My question here is simple: what biaxial strain in the (10-10) plane brings the density of SnS2 (CdI2 type) to 4.35 g/cm³, give or take 0.01 g/cm³? To find out, I ran rVV10 calculations in VASP. The settings available to me were limited to -1.6, -0.8, 0, +0.8 and +1.6 %.

My first run, at 0 %, gives 4.30 g/cm³. So far the value was too low. It is well established that stretching a crystal usually lowers its density, so the next setting to try was -0.8 %, and it gave 4.35 g/cm³. That is close enough to the target of 4.35 g/cm³, so the search ends after two runs.